The maximum zone-centre phonon frequency without LO shift of BeTe (zinc blende) should come to 476 cm⁻¹, within 2 cm⁻¹. The shear strain between [110] and [001] that achieves this is sought with r2SCAN in the unnamed code. The available settings are 0, +2.25, +4.5 and +6.75 %, and nothing in between can be run.

Starting at 0 % yields 455 cm⁻¹. Already at an end of the range, the first run gave a value that is too low. That leaves settings on one side only. Next is +2.25 %, which gives 463 cm⁻¹.

A straight line through the last two runs reaches the target near +5.9 %. The nearest available setting is +6.75 %, which gives 479 cm⁻¹. With the target bracketed by +2.25 % and +6.75 %, +4.5 % is tried next. Result: 471 cm⁻¹. With +4.5 % and +6.75 % adjacent and the target of 476 cm⁻¹ between their results, the search can go no further. Each misses the tolerance. The closer one is +6.75 %, giving 479 cm⁻¹. A line through both results meets the target at about +5.9 %.